### Search over thickness of a film with (11-20) faces for a target electron affinity in AlInSbAs (P3m1)

Calculations with PBEsol in the unnamed code determine at which thickness of a film with (11-20) faces the electron affinity of AlInSbAs (P3m1) comes to 4.146 eV within 0.030 eV. The available settings are limited to 4.3, 8.6, 13 and 17.3 Å.

A first run at 8.6 Å gives a value of 3.908 eV. This is too low, and a single run does not show which way to go, so we add a run at 17.3 Å. It gives 4.275 eV. We narrow the range between 8.6 Å and 17.3 Å with a run at 13 Å, which yields 4.142 eV. The result meets the target of 4.146 eV within the tolerance, so the search stops after three runs.